We searched for the strain along [100] under uniaxial stress that brought the uniaxial stress of ScAlIn2N4 (Cm) to −1.405 GPa, within 0.300 GPa, using WC calculations performed with SIESTA 5.4.2. The grid of settings comprised -2, -1, +1 and +2 % only.

Starting at +2 %, we obtained 3.129 GPa.
The value obtained so far was too high. Since more stretching needs more tensile stress, the next run used −1 %, which gave −1.610 GPa.
This was within the tolerance, and the search ended.
Between the runs, interpolation gave about −0.87 % as the setting for exactly −1.405 GPa.